# Status of the search among crystals that contain sulfur for a wanted effective electron mass

This search covers 9 crystals that contain sulfur. The target is an effective electron mass of 0.140 mₑ, with a tolerance of 0.020 mₑ, and I calculate the candidates singly with PBE+D3 in SIESTA. Earlier calculations already provide the minimum direct gap of each candidate. I list these values here.

| candidate | minimum direct gap (eV) |
|---|---|
| Ga8Te3Se3S2 (Pm) | 0.50 |
| Mg2CdHg2S5 (I-4m2) | 1.12 |
| Mg2HgS3 (P6_3mc) | 1.40 |
| BaS (rock salt) | 2.46 |
| Ba3Se2S (P-6m2) | 2.49 |
| Cd5SnSe4S2 (P3m1) | 0.81 |
| ZnCd5Se4S2 (P3m1) | 0.85 |
| Al2SeS (P-6m2) | 2.38 |
| Mg3HgTeS3 (Cm) | 1.14 |

To choose the next candidate, I relied on earlier results for crystals that contain sulfur: in these, a larger minimum direct gap mostly comes with a larger effective electron mass.

The first calculation, for Al2SeS, gives 0.774 mₑ.

The value is above the target. I therefore chose Cd5SnSe4S2, with its smaller minimum direct gap of 0.81 eV, and got 0.154 mₑ.

With this result, I have found the crystal I was looking for, after two runs.